At what biaxial strain in the (100) plane does the density of ZrHfSe4 (C2/m) reach 6.37 g/cm³ within 0.01 g/cm³? Runs with rev-vdW-DF2 in CP2K 2026.2 settle this. Calculations are available only at 0, +0.5, +1 and +1.5 %, so the answer must be chosen from these settings.

A first calculation at +0.5 % yields 6.32 g/cm³. It is known that stretching a crystal usually lowers its density. The present value is too low, so the search moves to 0 % and obtains 6.37 g/cm³. The result is within the tolerance, which ends the search after two runs.